Sc2AlGaB2N6 (Cm): finding the strain along [100] under uniaxial stress that gives a chosen transverse strain

I looked for the strain along [100] under uniaxial stress at which Sc2AlGaB2N6 (Cm) has a transverse strain of 0.346 %, allowing 0.050 % either way, and used PBE in VASP 6.6.1 for every run. The settings are limited to -2, -1, +1 and +2 %, so any run has to use one of them.

I started at -2 %, which gave 0.513 %. The current value is too high. A crystal that is stretched in one direction usually shrinks across it, so I chose +1 % as the next setting. It gave -0.244 %.

Following a straight line through the last two runs leads to about -1.3 %. The nearest available setting, -1 %, gave 0.251 %. No setting met the tolerance. The target of 0.346 % lies between the results for -2 % and -1 %, which are neighbouring settings, but neither result is close enough. The closer of the two is -1 %, at 0.251 %. A straight line between the two results reaches the target at about -1.4 %.